We want the biaxial strain in the (001) plane at which the density of Ti2Ag (I4/mmm) comes to 6.41 g/cm³, give or take 0.01 g/cm³, and we are finding it with PET-OMat-S in UPET. Runs are only possible at -1, 0, +1 and +2 %.

We started at 0 % and got 6.51 g/cm³. So far the result is too high. Since stretching a crystal usually lowers its density, we moved to +1 % next, and that gave 6.46 g/cm³. The linear estimate from the two most recent runs is about +2.0 %, so we went to the nearest available setting, +2 %. That gives 6.42 g/cm³. That result falls inside the tolerance, which completes the search.